We searched 12 crystals of space group I-4 for a band gap of 1.9 eV (within 0.1 eV). The band gap of each candidate was computed in turn with HSE06 in the unnamed code. All structures were taken from an earlier relaxation with r2SCAN.

For guidance we list the known mean atomic mass of each candidate:

```
candidate	mean atomic mass (u)
CdCuGe2P4	55.6
Cu2GePbS4	66.9
Sc2TaVO8	37.5
CaCdSn2P4	64.2
AgGeBO4	36.5
MgCu2SnS4	49.8
GaAuSnS4	73.4
Ba2SiGeN4	53.9
Cu2ZnSnSe4	78.4
Sr2SiGeN4	41.5
ZnCu2GeS4	49.2
AgSiBO4	30.1
```

In earlier results for crystals of space group I-4, candidates with a higher mean atomic mass mostly had a smaller band gap, so we let the mean atomic mass steer the search.

First in line is AgGeBO4. Its band gap is 3.6 eV.

Being above the target, this calls for a candidate with a higher mean atomic mass. CdCuGe2P4, at 55.6 u, gives 0.0 eV.

A straight line through the last two results puts the target at a mean atomic mass of about 45.5 u. Of the candidates left, ZnCu2GeS4 comes nearest, with 49.2 u, and it gives 1.9 eV.

This is within the tolerance of the target value, so this crystal is the one we were looking for, found after three runs.